Target: an effective electron mass of 0.347 mₑ (tolerance 0.020 mₑ) among 12 crystals of space group P3m1. I run LDA in SIESTA on one candidate after another. I did not relax the structures with the method used for these numbers. They were relaxed with PBE first. The minimum direct gap of every candidate is known from earlier calculations. I list them here.

| candidate | minimum direct gap (eV) |
|---|---|
| Zn3GeO4 | 1.1 |
| KLiS2 | 1.0 |
| MgZn5O6 | 1.1 |
| Mg8Te3Se4S | 1.4 |
| Al2GaN3 | 3.1 |
| MgZn3O4 | 1.2 |
| CsLiS2 | 1.0 |
| AlGaInP3 | 0.9 |
| Mg2Zn2TeSe3 | 0.6 |
| Zn3HgS4 | 0.7 |
| Al2GaAsP2 | 1.5 |
| ZrHfSnO6 | 2.8 |

In earlier results for crystals of space group P3m1, minimum direct gaps and effective electron masses mostly rise together, a larger minimum direct gap with a larger effective electron mass. That guides which candidate I try.

I begin with AlGaInP3 and get 0.106 mₑ.

Below target, so I go to Al2GaAsP2, with a larger minimum direct gap of 1.5 eV, and get 0.346 mₑ.

This crystal meets the target of 0.347 mₑ, and the search is over.